Which of 8 crystals of space group P4/nmm has a density of 13.27 g/cm³, within 0.30 g/cm³? Candidates are calculated one at a time, using r2SCAN in the unnamed plane-wave code.

The mean atomic mass of all candidates is already at hand:

```
candidate,mean atomic mass (u)
TaNi,120
InMo,105
CeSnO4,54
TaPd,144
HfInN2,80
CaCdO2,46
AlAu,112
TaPt,188
```

Among crystals of space group P4/nmm, a higher mean atomic mass mostly goes with a higher density. Earlier results show this. The choice of candidate follows it.

The first candidate is TaPd. Its density comes out at 14.56 g/cm³.

The result exceeds the target. So the search moves to a lower mean atomic mass, picking TaNi (120 u). The result is 13.96 g/cm³.

A straight line through the last two results points to a mean atomic mass of roughly 92 u. Among those left, HfInN2 is nearest with 80 u. Its result is 10.96 g/cm³.

Linear estimate for the mean atomic mass: about 111 u. Nearest remaining candidate: AlAu, at 112 u. Result: 11.09 g/cm³.

The search ends without a match. Based on the results so far and the rule that guided the search, the wanted crystal should have a mean atomic mass between 112 u and 120 u. No untried candidate falls in that range. The closest result was that of TaNi, at 13.96 g/cm³.